**Tuning Ge3SnSe3S (Pmm2) to a chosen transverse strain by varying the strain along [001] under uniaxial stress**

Our aim is a transverse strain of 0.17 % for Ge3SnSe3S (Pmm2), within 0.03 %. The setting to vary is the strain along [001] under uniaxial stress, and each run is a PBEsol calculation in GPAW. Runs can be done at -1.5, -0.75, +0.75 and +1.5 %, but not at any setting in between or beyond.

At -1.5 %, the first result is 0.34 %. The value we have is too high, and we know that a crystal that is stretched in one direction usually shrinks across it. That points us to -0.75 %. This run gives 0.16 %.

That falls close enough to 0.17 %, and the search is done. Exactly 0.17 % would correspond to about -0.792 %, interpolating between the runs.